The pressure at which CdSe (zinc blende) reaches the target change in volume per atom

At which pressure does the change in volume per atom of CdSe (zinc blende) reach -10.08 %, within 0.40 %? Calculations with PBE in GPAW are used to find out. Results can be obtained at 2, 4, 6 and 8 GPa, but not at intermediate settings.

Starting at 2 GPa, the calculation returns -3.93 %. A value too high at the extreme setting leaves settings on one side only. Of these, 6 GPa comes next. Its result is -9.85 %. With the target at -10.08 %, the result falls within the tolerance. The search therefore stops.